To see where the density of AlNi2Ag (F-43m) comes to 7.904 g/cm³ within 0.030 g/cm³, I varied the pressure and calculated each case with LAK in VASP. I can't choose the setting freely. The runs can be done at 0, 3, 6 and 12 GPa and at no other values.

My first run, at 0 GPa, gave 7.761 g/cm³. The last result was too low, and since pressure raises the density, 3 GPa was the sensible next setting. That run gave 7.913 g/cm³. This is close enough to 7.904 g/cm³, and the search ended with that run. Exactly 7.904 g/cm³ should be reached near 2.82 GPa, interpolating between the results.